Adjusting the biaxial strain in the (100) plane to reach a target mean nearest-neighbour distance in Sn5Te2Se2S (Imm2)

At which biaxial strain in the (100) plane does the mean nearest-neighbour distance of Sn5Te2Se2S (Imm2) come to 2.915 Å, within 0.002 Å? This is found out here by a series of calculations with PBEsol, carried out in VASP 6.6.1. It should be kept in mind that runs are possible at 0, +1, +2 and +3 % and at no other settings.

At 0 %, the first run gives 2.960 Å. A value that is too high was found at the first setting, which lies at the edge of the available range. All remaining candidates are on one side of it. +1 % is therefore chosen, and the result is 2.954 Å.

The target has not yet been reached, although the last step went the right way. A run further on, at +2 %, gives 2.932 Å. The next setting is found with a straight line through the last two runs, which meets the target at about +2.8 %. At +3 %, the nearest setting available, a value of 2.915 Å is obtained. The required accuracy has been reached, and the search is finished with four runs.